Which of the crystals that contain aluminium reaches the wanted minimum direct gap

Among 11 crystals that contain aluminium, which has a minimum direct gap of 1.64 eV, within 0.08 eV? To find out, we calculated the minimum direct gap of one candidate at a time with r2SCAN in the unnamed plane-wave code. The crystal structures used here had been relaxed beforehand with PBE. Before the search, the mean atomic mass of each candidate was already available. It is listed below.

```
candidate   structure  mean atomic mass (u)
BaHfAl2O6      P4/mmm                 46.58
GaAlSb2            Cm                 85.06
ScAlGaN3         C2/c                 30.61
Sc2Al3BN6          Cm                 22.14
YAlIn2N4       I4/mmm                 50.19
AlGa5N6            Cm                 38.30
AlIn2P3          P3m1                 58.26
Sc4Al3InN8       C2/m                 30.48
AlInP2            R3m                 50.94
AlGa3B2P6          Cm                 36.97
AlInAsP           R3m                 61.92
```

Among crystals that contain aluminium, a higher mean atomic mass mostly goes with a smaller minimum direct gap, according to earlier results. This guides which candidate to try next. Starting with AlInAsP, we obtain a minimum direct gap of 1.53 eV. The result falls short of the target, which points to a crystal with a lower mean atomic mass. For AlIn2P3, with 58.26 u, the value is 1.48 eV. For AlIn2P3, the value moved away from the target instead of toward it. Clearly the mean atomic mass is not the only factor, but the search goes on. Since the result is too low, we moved to a lower mean atomic mass and calculated AlInP2 (50.94 u), obtaining 1.67 eV. That matches the target of 1.64 eV, so this is the crystal sought, found after three runs.